Finding the biaxial strain in the (100) plane at which AlCu3Ag4 (Pmm2) reaches a target volume per atom

For AlCu3Ag4 (Pmm2), which biaxial strain in the (100) plane brings the volume per atom to 15.516 Å³? We accept a result within 0.030 Å³. Calculations are done with EAM, using LAMMPS. Runs are possible only at 0, +1, +2 and +3 %.

At 0 %, the first run gives 15.373 Å³. We try +1 % next, because the value is too low and stretching a crystal usually gives it more volume. The run gives 15.532 Å³.

Close enough. The search stops after two runs. An exact value of 15.516 Å³ would need about +0.90 %, by interpolation between the runs.